Finding a crystal with a set minimum direct gap among crystals that contain silicon

To find which of 15 crystals that contain silicon reaches a minimum direct gap of 4.4 eV within 0.3 eV, we ran HSE06 calculations in VASP 6.6.1, one candidate at a time. We did not relax the structures again. They had been relaxed earlier with PBEsol. The table below gives the known mean atomic mass of each candidate.

```
candidate                  mean atomic mass (u)
SiO2 (P3_221)                                20
Si3Ge4 (R3m)                                 54
ZnSiO3 (Ibam)                                28
Cs2SiF6 (Fm-3m)                              45
SiPbP2 (P3m1)                                74
Si3Ge4Sn (Amm2)                              62
Si3Sn (P-4m2)                                51
Si2Ge3Sn (Cm)                                65
ZrSiO4 (I4_1/a)                              31
HfSi2GeO8 (Cmm2)                             36
SiC (wurtzite)                               20
HfPdSi (half-Heusler)                       104
ZrSiO4 (I-4m2)                               31
Sc2Si2O7 (C2/m)                              23
SiPbO3 (cubic perovskite)                    57
```

We used a trend from earlier results for crystals that contain silicon: those with a higher mean atomic mass mostly have a smaller minimum direct gap. The first candidate was Si2Ge3Sn, and its minimum direct gap came out as 1.3 eV. This was too low, so a crystal with a lower mean atomic mass came next: HfSi2GeO8, whose mean atomic mass is 36 u. It gave 4.6 eV. This crystal met 4.4 eV, which ended the search after two runs.